## Finding the strain along [0001] under uniaxial stress that gives CaLi2SiO4 (P3_121) a chosen volume per atom

What strain along [0001] under uniaxial stress gives CaLi2SiO4 (P3_121) a volume per atom of 10.560 Å³, within 0.009 Å³? PBEsol calculations in VASP provide the answer. Calculations are available only at -1.2, 0, +1.2 and +2.4 %.

The first result, at +2.4 %, is 10.729 Å³. The value so far is too high. Since stretching a crystal usually gives it more volume, the next setting is +1.2 %, which gives 10.667 Å³.

The last two runs, joined by a straight line, point to about -0.9 %. At -1.2 %, the nearest available setting, the value is 10.556 Å³. The search therefore ends, since the result is within the tolerance.